The aim is to find the biaxial strain in the (0001) plane at which ScGaN2 (R-3m) has a strain normal to the plane of −0.38 % within 0.05 %, using PET-MAD-S 1.6 calculations in UPET 0.3.1. Runs are available only at -1, -0.5, +0.5 and +1 %.

The first run, at −1 %, gives 0.48 %. The result so far is too high. Since a crystal that is stretched in a plane usually gets thinner across it, the next run uses −0.5 %, which gives 0.24 %. A straight line through the last two runs reaches the target at about +0.79 %. The nearest available setting, +1 %, gives −0.48 %. The results at −0.5 % and +1 % lie on either side of the target. The run at +0.5 % in between gives −0.24 %. The available settings do not reach −0.38 % within the tolerance. It lies between the results for +0.5 % and +1 %, which are neighbours. +1 % is nearest, with −0.48 %. By linear interpolation, the target corresponds to about +0.79 %.